Searching among crystals that contain lanthanum for a given mean nearest-neighbour distance

In this exercise, the mean nearest-neighbour distance of 10 crystals that contain lanthanum is calculated candidate by candidate with SevenNet-0 in SevenNet 0.13.0, until one is found at 2.2603 Å within 0.0300 Å.

We have at our disposal the mean atomic mass of each candidate, listed in the table below.

<table>
<tr><th>candidate</th><th>structure</th><th>mean atomic mass (u)</th></tr>
<tr><td>NaLaTi2O6</td><td>P4/mmm</td><td>35</td></tr>
<tr><td>K3LaCl6</td><td>Fm-3m</td><td>47</td></tr>
<tr><td>LaPd2Si</td><td>R-3m</td><td>95</td></tr>
<tr><td>LaScTiSnO6</td><td>F-43m</td><td>45</td></tr>
<tr><td>LaScAl2O6</td><td>Imm2</td><td>33</td></tr>
<tr><td>La2Y2N3F3</td><td>Pm</td><td>55</td></tr>
<tr><td>La2SiGe</td><td>Amm2</td><td>95</td></tr>
<tr><td>LiLaSnP2</td><td>Pmmm</td><td>65</td></tr>
<tr><td>LaTiSO2</td><td>P4/mmm</td><td>50</td></tr>
<tr><td>LaLuSc2O6</td><td>R32</td><td>50</td></tr>
</table>

Earlier results for crystals that contain lanthanum show that those with a higher mean atomic mass mostly have a larger mean nearest-neighbour distance as well. This guides the choice of the next candidate. For LaScAl2O6, the first candidate, the mean nearest-neighbour distance is found to be 1.9739 Å. Since the value is too low, the next candidate should have a higher mean atomic mass. We choose LaTiSO2 (50 u), which gives 2.2486 Å. This meets the requirement, and the search is complete after two runs.